**Which pressure gives MnFeNiPt (Pmmm) the wanted lattice parameter b**

The task was to set the pressure so that MnFeNiPt (Pmmm) had a lattice parameter b of 3.631 Å, within 0.001 Å. Calculations with PBEsol in VASP answered it. The available settings were 0, 1.5, 3 and 4.5 GPa. No others could be used.

The search began at 0 GPa, which gave 3.662 Å.

So far the result was too high. It is known that pressure usually shortens the lattice parameters. That pointed to 3 GPa as the next setting. The run gave 3.641 Å.

A straight line through the last two runs reached the target at about 4.4 GPa. The nearest available setting was 4.5 GPa. It gave 3.632 Å.

That fell within the tolerance. No further run was needed.